Finding the uniaxial strain along z that gives KF (rock salt) a chosen pressure

The goal is to find the uniaxial strain along z that gives KF (rock salt) a pressure of −0.82 GPa, within 0.05 GPa. Calculations with PBEsol in the unnamed plane-wave code are used for this. We were limited to runs at -2.5, -2, -1.5, -1, -0.5, +0.5, +1, +1.5, +2, +2.5 and +3 %.

I started at −2.5 %. This gives 0.95 GPa.

So far the result is too high. Since stretching a crystal lowers the pressure in it, the next setting should be +0.5 %. The run with +0.5 % gives −0.17 GPa.

The result is closer to the target, but not close enough. I continued in the same direction to +1 %. There the result is −0.32 GPa.

Following a straight line through the last two points, the target lies near +2.67 %. The next run is therefore at +2.5 %. It gives −0.73 GPa.

The last two runs define a straight line. This line reaches the target at roughly +2.83 %. The run at the nearest setting, +3 %, gives −0.85 GPa.

This result is within the tolerance of the target. The search ends here.